To find the pressure that gives Sr2HfSnO6 (Fm-3m) a maximum zone-centre phonon frequency without LO shift of 796 cm⁻¹ (within 4 cm⁻¹), we ran a series of MACE-MPA-0 calculations in MACE 0.3.16. Only the settings 0, 2, 4 and 6 GPa can be used here, so any value in between has to be judged from these runs.

The first run, at 0 GPa, gives 789 cm⁻¹. Starting from an extreme setting, the first result was too low. Settings on that side are exhausted by definition, so we move inward to 2 GPa. The result there is 808 cm⁻¹. Neither 0 GPa nor 2 GPa gives a result within the tolerance, although the target of 796 cm⁻¹ falls between them and no setting lies in between. The nearer one is 0 GPa, with 789 cm⁻¹. Linear interpolation suggests the target would be reached at about 0.7 GPa.